One candidate at a time, PBEsol calculations in Quantum ESPRESSO give the density of states near the Fermi level of 12 crystals of four elements, with the aim of reaching 0.297 states/eV per atom within 0.010 states/eV per atom. Before these calculations, the structures were relaxed with rev-vdW-DF2.

The candidates are listed below together with their known mean atomic masses.

| candidate | mean atomic mass (u) |
|---|---|
| WSnTe3Se (P3m1) | 127.4 |
| Ga2BSbN4 (P-6m2) | 41.0 |
| PtMo2Te4Se2 (P3m1) | 117.3 |
| GaGe2SbTe5 (P3m1) | 108.3 |
| CdHgH2F2 (Cmmm) | 58.8 |
| Si4SnPbC4 (P3m1) | 48.6 |
| TaMoSeS3 (P3m1) | 75.3 |
| CdCuH2F2 (Cmmm) | 36.0 |
| VMoTe2Se2 (P3m1) | 93.3 |
| CdCu2PbO4 (P4mm) | 63.8 |
| VMoP2I2 (P-6m2) | 77.1 |
| ScGa2BN4 (P-6m2) | 31.4 |

Among crystals of four elements, a higher mean atomic mass has mostly gone with a higher density of states near the Fermi level in earlier results, and the search uses this as a guide. The first result is that of PtMo2Te4Se2: 0.456 states/eV per atom. With the value too high, a candidate with a lower mean atomic mass follows. VMoTe2Se2, whose mean atomic mass is 93.3 u, gives 0.299 states/eV per atom. The search ends here, as this crystal is the one that was looked for.